Among 11 crystals that contain sulfur, a crystal with a minimum direct gap of 0.360 eV, within 0.040 eV, was sought. Candidates were calculated one after another with PBE+D3 in GPAW. Prior to these calculations, PBE+D3(BJ) had been used to relax the crystal structures. The table below gives the mean atomic mass of every candidate, which was known beforehand.

| candidate | structure | mean atomic mass (u) |
|---|---|---|
| In2SeS | Cm | 85.17 |
| ZnSnS3 | R3c | 56.05 |
| GeSnS4 | P2/m | 53.26 |
| SnS2 | P6_3mc | 60.94 |
| Sb4Te4SeS | Pm | 110.85 |
| Al4Te2SeS | P3m1 | 59.27 |
| GaIn2Se2S | Cm | 81.56 |
| Sn2SeS3 | Pm | 68.76 |
| GaInSeS | R3m | 73.89 |
| Sn2SeS3 | Pmc2_1 | 68.76 |
| BiSbS3 | R3m | 85.38 |

In selecting candidates, I relied on the trend found earlier for crystals that contain sulfur: those with a higher mean atomic mass mostly showed a smaller minimum direct gap.

The first candidate was GeSnS4, whose minimum direct gap came out as 1.036 eV. To bring the value down, the search moved to a higher mean atomic mass: GaIn2Se2S, with 81.56 u, gave 0.409 eV. Based on a linear estimate from the last two results, the target corresponded to a mean atomic mass of about 83.77 u. Next came In2SeS, the nearest remaining candidate (85.17 u), which gave 0.526 eV. The result for In2SeS moved away from the target, against the rule of thumb, which showed that the mean atomic mass was not all that mattered. The search was continued. Since the result was too high, the next candidate was chosen with a higher mean atomic mass. This was BiSbS3 (85.38 u), which gave 0.369 eV. It was thus the crystal the search had aimed at, and no further candidates were examined.